We searched 11 crystals that contain tungsten for a shear modulus of 28.47 GPa (tolerance 5.00 GPa), calculating one candidate after another with LDA in GPAW. The table gives the formation energy of each candidate, taken from earlier calculations.

```
candidate,structure,formation energy (eV/atom)
TaRuWMo,F-43m,-0.0812
NiW3,Cu3Au type,0.1494
WSe2,P6_3/mmc,-0.6129
WMo,CsCl type,-0.0143
Nb2WMo,P2/m,-0.0781
WMoPb2O8,I-4,-2.1716
WS2,P6_3/mmc,-1.0455
PtW,Pmma,-0.2804
TaNbRuW,F-43m,-0.1083
WSiGe,I4mm,-0.2090
WMoS4,P-6m2,-1.0760
```

Earlier results for crystals that contain tungsten suggest that the shear modulus is mostly higher where the formation energy is higher, and the search uses this as a guide.

1. The first candidate is TaNbRuW, with a shear modulus of 123.35 GPa.
2. Above the target, hence a lower formation energy: WMoS4, with -1.0760 eV/atom, gives 47.52 GPa.
3. The result is above the target, so we moved to WMoPb2O8, whose formation energy is lower at -2.1716 eV/atom. It gives 27.73 GPa.

That identifies the crystal sought, and no further candidates are needed.